## Search over pressure for a target effective hole mass in TeBr2 (rutile)

For TeBr2 (rutile) we set out to find the pressure at which its effective hole mass reaches 0.485 mₑ, within 0.040 mₑ, by calculation with r2SCAN+D3(BJ) in VASP 6.6.1. Our runs are restricted to 0, 1, 2 and 4 GPa, which means any answer must come from among these points.

Our starting point was 0 GPa, where the calculation gave 1.063 mₑ. After the first run, made at an extreme of the range, came out too high, the direction of the search was fixed, and the following run at 2 GPa produced 0.494 mₑ. That is close enough to the target of 0.485 mₑ, and no further runs were needed.